## Density across crystals that contain antimony: searching for a target value

We have 11 crystals that contain antimony and want the one whose density is 4.594 g/cm³, give or take 0.100 g/cm³. Each candidate is calculated separately with rev-vdW-DF2 in VASP.

Here are the candidates with their mean atomic mass, which is known beforehand.

```json
[
  {"candidate": "Sb4Te3Se3 (C2/m)", "mean atomic mass (u)": 111},
  {"candidate": "AlSbAsP (R3m)", "mean atomic mass (u)": 64},
  {"candidate": "GeBiSbTe4 (Cm)", "mean atomic mass (u)": 131},
  {"candidate": "BiSb3Te4Se2 (Pm)", "mean atomic mass (u)": 124},
  {"candidate": "Sb4Se3S3 (Pmc2_1)", "mean atomic mass (u)": 82},
  {"candidate": "Ge2SnSb2S6 (R3m)", "mean atomic mass (u)": 64},
  {"candidate": "BiSbTe2Se (P2/m)", "mean atomic mass (u)": 133},
  {"candidate": "InSnSbTe4 (R3m)", "mean atomic mass (u)": 124},
  {"candidate": "Sb4Te5Se (P2/m)", "mean atomic mass (u)": 120},
  {"candidate": "Bi3SbTe4S2 (Cm)", "mean atomic mass (u)": 132},
  {"candidate": "In3Sb2N (Immm)", "mean atomic mass (u)": 100}
]
```

Among crystals that contain antimony, a higher mean atomic mass has mostly gone together with a higher density in earlier results, and we can use that to pick candidates. First up is GeBiSbTe4, with a density of 6.796 g/cm³. The result is above the target, so I moved to a crystal with a lower mean atomic mass, namely Ge2SnSb2S6 (64 u). That gives 4.542 g/cm³. So this crystal is the one, found after two runs.